For CrWMo6N8 (Pm), we look for the biaxial strain in the (001) plane that gives a volume per atom of 9.74 Å³ within 0.03 Å³. Each run is a calculation with LDA in VASP 6.6.1. Only the settings -2, -1, 0, +1 and +2 % can be used in the calculations.

The run at 0 % serves as a starting point and gives 9.48 Å³. It is known that stretching a crystal usually gives it more volume. With the present value too low, the search therefore continues with +1 %, and the result is 9.61 Å³.

According to a straight line through the last two points, the target lies at roughly +2.0 %. At +2 %, the nearest available setting, the value is 9.75 Å³. The result falls within the tolerance, and the search stops after three runs.